**Finding the pressure that gives KNaO (half-Heusler) a chosen density**

This section finds the pressure at which the density of KNaO (half-Heusler) comes to 2.65 g/cm³, within 0.04 g/cm³, using calculations with PET-OMAD-S in UPET. Calculations are available only at 0, 5, 10, 15 and 20 GPa.

The search begins at 0 GPa, which gives 2.40 g/cm³. The value found up to this point is too low. Pressure raises the density, so the search moves to 10 GPa, where the result is 2.88 g/cm³.

The last two runs, joined by a straight line, point to about 5.2 GPa. The nearest setting on offer is 5 GPa. It gives 2.67 g/cm³. That is close enough to the target of 2.65 g/cm³, and the search stops here.

All the runs described above are collected in the following table, in the order they were carried out.

| pressure (GPa) | density (g/cm³) |
|---|---|
| 0 | 2.40 |
| 10 | 2.88 |
| 5 | 2.67 |